## Search over strain along [0001] under uniaxial stress for a wanted density of AlGa2InAs4 (R3m)

The question was at which strain along [0001] under uniaxial stress the density of AlGa2InAs4 (R3m) reaches 4.86 g/cm³, within 0.01 g/cm³. It was answered by calculations with PBE in VASP 6.6.1. No runs can be made at settings other than -3, -2, -1 and 0 %.

The search was started at 0 %, where 4.80 g/cm³ was obtained. Because the result so far was too low and stretching a crystal usually lowers its density, −2 % was chosen next. It gave 4.86 g/cm³. The tolerance is met by this value, so the search was concluded.